# Selecting one of the single layers by its electron affinity

The electron affinity is to be calculated with HSE03 in the unnamed plane-wave code, one crystal at a time, until one of 8 single layers is found with a value of 5.601 eV, within 0.100 eV. All calculations start from structures that were relaxed earlier with PBEsol.

The following values of band gap come from earlier calculations on the candidates.

```
candidate  band gap (eV)
MgCdBr4             4.53
HfSeS               1.44
WSeS                2.07
MgZnBr4             4.70
MoSeS               1.95
MgMnBr4             4.10
TiS2                0.40
MgHgBr4             3.03
```

In earlier results for single layers, those with a larger band gap mostly had a smaller electron affinity. This trend is used to decide which candidate to try next. The first candidate is MoSeS, with an electron affinity of 3.930 eV. Because the last result falls short of the target, TiS2 is taken next for its smaller band gap of 0.40 eV. Its result is 5.600 eV. The deviation is within the tolerance. The crystal sought has therefore been found after two runs.